**Density of MnGe3Se2S2 (Imm2) as a function of biaxial strain in the (001) plane**

Target: a density of 4.719 g/cm³ for MnGe3Se2S2 (Imm2), within 0.020 g/cm³. Variable: biaxial strain in the (001) plane. Method: MACE-MPA-0 in MACE. The set of possible settings is fixed. It consists of -3, -1.5, 0, +1.5 and +3 %.

At -3 %, the first run gives 5.137 g/cm³. Because stretching a crystal usually lowers its density and the current value is too high, the next setting to try is -1.5 %. This yields 5.059 g/cm³. The step was in the right direction. It was too small. At +1.5 % the value is 4.830 g/cm³. Draw a straight line through the last two results. It meets the target at roughly +3.0 %. Next run: +3 %, giving 4.716 g/cm³. The tolerance is met. The search stops here.